We look for the biaxial strain in the (001) plane that gives HfTi2CrN4 (Pmmm) a mean nearest-neighbour distance of 2.0706 Å, within 0.0020 Å, using MACE-MPA-0 calculations in MACE 0.3.16. The available runs cover -2, -1, 0, +1 and +2 % and nothing in between.

The first run, at -1 %, gives 2.0770 Å. The value so far is too high. Since stretching a crystal usually moves its atoms apart, the next setting to try is -2 %, which gives 2.0695 Å. This result falls inside the tolerance, and the search stops here.